For Ga2O3 (R-3c), which strain along [0001] under uniaxial stress gives a density of 6.379 g/cm³ within 0.007 g/cm³? Calculations with PBEsol in VASP decide. Runs can be made only at -2, -1, 0, +1 and +2 %.

First result, at 0 %, is 6.394 g/cm³.

The value is too high. Given that stretching a crystal usually lowers its density, the appropriate next setting is +1 %. The run with +1 % gives 6.360 g/cm³. The available settings do not reach 6.379 g/cm³ within the tolerance. The bracketing neighbours are 0 % and +1 %, and the closer of the two is 0 %, with 6.394 g/cm³. Joining the two results by a straight line, the target corresponds to about +0.4 %.